A minimum direct gap of 3.244 eV, within 0.200 eV, is the target of this search among 16 crystals that contain silicon. For each candidate, the minimum direct gap is obtained from a separate vdW-DF2 calculation in SIESTA. Prior to these calculations, all structures were relaxed with PBEsol.

The following table gives the known mean atomic mass of every candidate.

| candidate | mean atomic mass (u) |
|---|---|
| SiGe (Imm2) | 50.36 |
| HfSiGe2O8 (C2/m) | 39.99 |
| Zr3Si3N8 (P-6) | 33.57 |
| ZrSiO4 (I4_1md) | 30.55 |
| Si6Ge7Sn (R3) | 56.83 |
| Si3Ge3N8 (R3) | 29.59 |
| SiGe2SnO8 (C2/m) | 35.00 |
| Si7Sn (Cm) | 39.41 |
| Si2GeO6 (C2) | 24.98 |
| Si2SnO6 (C222) | 30.10 |
| SiSn3O8 (R-3) | 42.68 |
| ZnSiO3 (Imm2) | 28.29 |
| SiSn (P3m1) | 73.40 |
| SiO2 (rutile) | 20.03 |
| ZrHf2SiO8 (Pmm2) | 50.36 |
| SiGe (P3m1) | 50.36 |

In earlier results for crystals that contain silicon, the minimum direct gap is mostly smaller when the mean atomic mass is higher. The selection of candidates is based on this.

The calculation of Si7Sn is carried out first and gives 0.551 eV. A lower mean atomic mass is sought in the next candidate because the last result lies below the target. This leads to SiO2, with 20.03 u, which gives 5.633 eV. Drawing a straight line through the last two points, the target should sit near a mean atomic mass of 29.14 u. Si3Ge3N8 is nearest among those left, with 29.59 u, and comes out at 3.170 eV. The target is thereby met within the tolerance, and this crystal is taken as the one looked for.